optB88-vdW calculations in SIESTA 5.4.2 are used to find the biaxial strain in the (0001) plane that gives AlBiSb2Te6 (R3m) a mean nearest-neighbour distance of 3.051 Å. A result within 0.001 Å counts as a match. The choice of setting is limited to 0, +0.8, +1.6 and +2.4 %.

The search starts at +2.4 %. The result there is 3.061 Å. So far the result is too high. Since stretching a crystal usually moves its atoms apart, the search moves to +0.8 %. The value there is 3.043 Å. A straight line through the last two runs reaches the target at about +1.51 %. The nearest available setting is +1.6 %. It gives 3.052 Å. The result meets the target within the tolerance. No further runs are needed.

The following table collects the runs discussed above, from first to last.

| strain (%) | mean nearest-neighbour distance (Å) |
|---|---|
| 2.4 | 3.061 |
| 0.8 | 3.043 |
| 1.6 | 3.052 |